We determine, with PBEsol calculations in VASP, the biaxial strain in the (010) plane that brings the band gap of Si2GeSn3N8 (Imm2) to 0.698 eV within 0.008 eV. Calculations are available only at -2.4, -1.6, -0.8 and 0 %.

We start at 0 %, which gives 0.860 eV.

Settings on only one side remain after the first run, at an extreme setting, returned a value that is too high. Running -1.6 % next gives 0.783 eV.

The change was in the right direction, though too small, so -2.4 % is tried next, with 0.694 eV.

The result lies within the tolerance, so the search stops here.